The task is to find, among 8 crystals of the CdI2 type, a crystal with a Fermi velocity of 5.481 ×10⁵ m/s within 0.070 ×10⁵ m/s. We calculate one candidate after another with TPSS, using VASP. Before these calculations, we relax the crystal structures with PBE+D3(BJ).

The following table gives the mean atomic mass for each candidate, which is known before the search.

| candidate | mean atomic mass (u) |
|---|---|
| TiSe2 | 69 |
| VSe2 | 70 |
| GeSe2 | 77 |
| PtSe2 | 118 |
| NbTe2 | 116 |
| VS2 | 38 |
| NbSe2 | 84 |
| ZrTe2 | 115 |

Among crystals of the CdI2 type, a higher mean atomic mass mostly goes with a higher Fermi velocity, according to earlier results. This guides which candidate I pick next.

We begin the search with TiSe2. Its Fermi velocity comes out as 4.169 ×10⁵ m/s. This is below the target, so we pick a crystal with a higher mean atomic mass next: ZrTe2, with a mean atomic mass of 115 u. It gives 5.454 ×10⁵ m/s. At 5.454 ×10⁵ m/s, ZrTe2 matches the target of 5.481 ×10⁵ m/s within the tolerance. In all, we make two runs.